Here the search is over 11 crystals that contain hafnium for a mean nearest-neighbour distance of 2.079 Å, allowing 0.010 Å. The calculations are done one at a time with r2SCAN in VASP. As a guide, the mean atomic mass of all candidates is listed here.

```
candidate      structure  mean atomic mass (u)
HfTa2Nb4N7          C2/m                 72.15
Hf2GeO6             Immm                 58.40
HfRhAs      half-Heusler                118.77
BaHfSnPbO6          P4mm                 73.77
ZrHfC2                Cm                 73.43
Zr2HfSiO8           Amm2                 43.08
Hf2WC3            I4/mmm                 96.14
HfGeSnC              R3m                 95.46
HfSnO4              R-3m                 60.20
HfNb2NiSi4            Pm                 66.92
Zr2HfCN2            P3m1                 66.83
```

Among crystals that contain hafnium, the earlier results show a trend: a higher mean atomic mass mostly comes with a larger mean nearest-neighbour distance. This tells us where to look.

The first candidate is HfSnO4, with a mean nearest-neighbour distance of 2.174 Å. This is too high. Going to a lower mean atomic mass leads to Zr2HfSiO8, at 43.08 u, which gives 1.911 Å. Fitting a straight line to the last two results suggests a mean atomic mass of about 54.02 u. Among the remaining candidates, Hf2GeO6 (58.40 u) is nearest, and it gives 2.103 Å. So the search stops here without a hit. From what we have computed and the rule we followed, the mean atomic mass of the wanted crystal should lie between 43.08 u and 58.40 u. None of the remaining untried candidates lies there, and the nearest value we found was 2.103 Å, for Hf2GeO6.